The target is a density of 2.838 g/cm³ (within 0.020 g/cm³) for KMg4As2P (P4/mmm). Calculations with PET-OMAD-S in UPET 0.3.1 locate the required pressure. Within this study, simulations are restricted to 0, 1, 2, 3 and 4 GPa.

We start at 3 GPa and obtain 2.991 g/cm³.

At this stage the result is too high. It is known that pressure raises the density. The search therefore moves to 1 GPa, which yields 2.830 g/cm³.

Agreement with the target of 2.838 g/cm³ is within the tolerance, which concludes the search after two runs.

Between the runs, interpolation puts exactly 2.838 g/cm³ at approximately 1.10 GPa.